The question in this section is which of 11 crystals of space group R-3m that contain palladium has a volume per atom of 13.273 Å³, to within 0.300 Å³. The volume per atom was calculated one candidate at a time with PBEsol in GPAW 26.7.0.

The mean atomic mass of each candidate is already known and is listed in the table below.

```
candidate  mean atomic mass (u)
CuPdO2                     50.5
CuPd                       85.0
ZnPd                       85.9
PdRhO2                     60.3
AuPd                      151.7
PdRh                      104.7
Sr2Pd3Pt                  114.9
MgPdO2                     40.7
PdRuO2                     59.9
FePdSi4                    45.8
LaPd2Si                    95.0
```

Previous results indicate that, for crystals of space group R-3m that contain palladium, those with a higher mean atomic mass tend to have a larger volume per atom as well. I used this to select the candidates.

For the first candidate, ZnPd, the volume per atom is 14.159 Å³. Since the result is too high, I moved to CuPd, whose mean atomic mass is lower at 85.0 u, and this gives 13.192 Å³. Since this is within the tolerance, the search ended here with the crystal that was being looked for, having needed two runs.